This example shows how to search for the biaxial strain in the (001) plane that brings the maximum zone-centre phonon frequency without LO shift of Ba2ZrTiO6 (Fm-3m) to 762.6 cm⁻¹, within 3.0 cm⁻¹. Each run is a PBEsol calculation in the unnamed code. You cannot pick any setting you like, though. A run can be carried out at -2, -1, 0, +1 and +2 % only.

A first run at 0 % returns 778.9 cm⁻¹. That is too high, and a single run cannot tell us which way to go, so we make a second run at -1 %. It gives 798.1 cm⁻¹. If we draw a straight line through the last two results, it meets the target at roughly +0.8 %. We therefore run at +1 %, the closest available setting, and get 764.4 cm⁻¹. This is near enough to 762.6 cm⁻¹, so we stop after three runs.